To find which of 10 crystals of space group Cm reaches a bulk modulus of 57.02 GPa, to within 5.00 GPa, the candidates go through MACE-MPA-0 calculations in MACE one at a time. Earlier calculations give the mean nearest-neighbour distance of each candidate, as listed below.

```
candidate       mean nearest-neighbour distance (Å)
Ni3Au2Sb2                                     2.586
In3CuAu2Sn6                                   2.846
Ga5InAs2N4                                    2.075
AlIn5As6                                      2.594
ScAl4InN6                                     1.944
Ge2Sn2Te3Se                                   2.884
YAl3P3N                                       2.188
TaVN                                          2.036
Mg4Zn3HgTe6Se2                                2.653
Lu2NbAlO7                                     1.895
```

The search is guided by earlier results for crystals of space group Cm, in which a larger mean nearest-neighbour distance usually came with a lower bulk modulus. For Ni3Au2Sb2, the first candidate, the result is 101.44 GPa. That is too high, so the next candidate should have a larger mean nearest-neighbour distance: In3CuAu2Sn6, at 2.846 Å. It gives 46.29 GPa. The result is too low. Aiming higher, we pick a candidate with a smaller mean nearest-neighbour distance, namely Mg4Zn3HgTe6Se2 with 2.653 Å, and obtain 39.49 GPa. With Mg4Zn3HgTe6Se2, the result drifts away from the target instead of toward it, so factors besides mean nearest-neighbour distance play a part. The search moves on. Since the result is too low, the search turns to AlIn5As6, whose mean nearest-neighbour distance is smaller at 2.594 Å. Its result is 55.21 GPa. This crystal meets the target, and the search stops here.